Progress on screening crystals of space group I4/m by band gap

Which of these 10 crystals of space group I4/m has a band gap of 2.85 eV, within 0.10 eV? We calculate the band gap one candidate at a time with revPBE in SIESTA 5.4.2. Before these calculations, we relaxed all structures with PBEsol.

Here is the mean atomic mass of each candidate, which we already know:

| candidate | mean atomic mass (u) |
|---|---|
| Ta5Sb4 | 154.6 |
| Sr2HfTiO6 | 49.8 |
| CoAu4 | 169.4 |
| Lu2YAlO6 | 56.2 |
| Lu2ScAlO6 | 51.8 |
| CoAg4 | 98.1 |
| Ta5As4 | 133.8 |
| Sr2HfSnO6 | 56.8 |
| CoCu4 | 62.6 |
| LaLu2AlO6 | 61.2 |

Among crystals of space group I4/m, a higher mean atomic mass has mostly gone with a smaller band gap in earlier results, so that is our guide here.

Starting with CoAg4, we get a band gap of 0.00 eV. To bring the value up to the target, we chose a crystal with a lower mean atomic mass, namely Sr2HfTiO6 at 49.8 u. The result is 2.78 eV. So this is the crystal we were looking for, and the search ends after two runs.